**Finding the pressure at which GeSnTeS (P4/mmm) reaches a target density**

Calculations with SCAN in VASP are used to find the pressure that brings the density of GeSnTeS (P4/mmm) to 5.96 g/cm³, within 0.03 g/cm³. Calculations can be done at 0, 2, 4 and 6 GPa and at no other setting.

Starting at 6 GPa, the result is 6.13 g/cm³. It is known that pressure raises the density. With the current value too high, the search continues at 4 GPa, which yields 5.97 g/cm³. With this value the target of 5.96 g/cm³ is met, and no further run is needed.